### Finding a crystal with a given minimum direct gap among crystals of space group R3m

Here we search for a minimum direct gap of 0.377 eV, within 0.050 eV, among 11 crystals of space group R3m. Candidates are calculated one at a time with rev-vdW-DF2 in VASP. Earlier calculations give the mean nearest-neighbour distance of each candidate, listed in the table below.

| candidate | mean nearest-neighbour distance (Å) |
|---|---|
| AgBiPCl | 2.743 |
| InBi3S6 | 2.738 |
| YbGePCl | 2.608 |
| NaGaSeS | 2.646 |
| InPO3 | 1.685 |
| GeSnSb2Te5 | 2.994 |
| Ge2Bi2Te5 | 2.990 |
| WO2 | 2.051 |
| Sc3BiTe4Se2 | 2.856 |
| Ge2As2Te4S | 2.783 |
| B2SeC | 1.743 |

For crystals of space group R3m, a larger mean nearest-neighbour distance mostly goes with a smaller minimum direct gap, according to earlier results. This helps us decide which candidate to try. First we calculate InBi3S6 and obtain 0.745 eV. The value is too high, so we choose Ge2Bi2Te5, which has a larger mean nearest-neighbour distance of 2.990 Å. The calculation gives 0.348 eV. That meets the target of 0.377 eV within the tolerance, so this is the crystal we wanted.